**Searching among crystals that contain manganese for a chosen effective hole mass**

Which of 15 crystals that contain manganese has an effective hole mass of 2.9 mₑ, within 0.1 mₑ? Calculations with PBE in GPAW 26.7.0, one candidate at a time, can find out. Previous calculations supply the band gap for all of the candidates, collected here.

| candidate | structure | band gap (eV) |
|---|---|---|
| MnCdS2 | C2/m | 0.6 |
| MnCdTe2 | P3m1 | 0.4 |
| NaMnBi | P4/nmm | 0.4 |
| MnCdO3 | I4/mcm | 0.3 |
| MgMnSe2 | Cm | 0.9 |
| Mg4MnS5 | P3m1 | 0.7 |
| Ca4MnS5 | P-6m2 | 0.9 |
| Cs2MnSnTe4 | Fddd | 0.6 |
| Ba3SrMn4O12 | P-3m1 | 0.5 |
| Na2MnCl4 | Pbam | 2.1 |
| KMnI3 | P6_3/mmc | 1.7 |
| Sr2MnSnO6 | P-3m1 | 1.6 |
| Mn2InCuTe4 | I-42m | 0.8 |
| Na2MnZnSb2 | P-4m2 | 0.4 |
| NaMn2InS4 | I-42m | 1.6 |

Among crystals that contain manganese, a larger band gap has mostly gone together with a larger effective hole mass in earlier results, and that pattern guides the search. Starting with Cs2MnSnTe4, the calculation gives 0.4 mₑ. Below the target, then. Next in line is KMnI3, chosen for its larger band gap of 1.7 eV, and it gives 1.4 mₑ. To bring the value up, a crystal with a larger band gap is chosen: Na2MnCl4, at 2.1 eV. It gives 2.8 mₑ. This is the crystal the search was looking for, found after three runs.